Calculations with PET-OMat-S, run in UPET, were set up to find the biaxial strain in the (0001) plane at which the volume per atom of ScAlInN3 (P3m1) reached 11.15 Å³, give or take 0.03 Å³. Only a fixed set of settings was available for the simulations: -1, 0, +1 and +2 %.

The search began at 0 %, which gave 11.00 Å³.

The value so far was too low. Since stretching a crystal usually gives it more volume, the next run used +1 %, which gave 11.17 Å³. This matched 11.15 Å³ closely enough, and the search was complete.